Target: a lattice parameter a of 4.7237 Å (within 0.0100 Å) for Li6AlIn5 (P3m1). The pressure is varied and each setting is calculated with PBE in VASP. The entries for this crystal cover 0, 2.5, 5 and 10 GPa and no other settings.

Starting at 0 GPa, the run gives 4.8145 Å.

The value so far is too high. Since pressure usually shortens the lattice parameters, the next run uses 5 GPa, which gives 4.6456 Å.

Drawing a straight line through the last two runs puts the target near 2.7 GPa. The closest available setting is 2.5 GPa, which gives 4.7183 Å.

This satisfies the tolerance. No more settings are tried.